We calculate the band gap of BaSn2PbO6 (P4/mmm) with PBE in Quantum ESPRESSO at several values of the pressure until it equals 1.541 eV within 0.050 eV. All structures had been relaxed with PBEsol first. The search is restricted to the settings 0, 5, 10 and 15 GPa.

The run at 0 GPa comes out at 1.145 eV.

Since the first run, at an end setting, already gave a value that is too low, only one side is left. Next: 5 GPa, giving 1.521 eV.

The target of 1.541 eV is met within the tolerance, and the search stops here.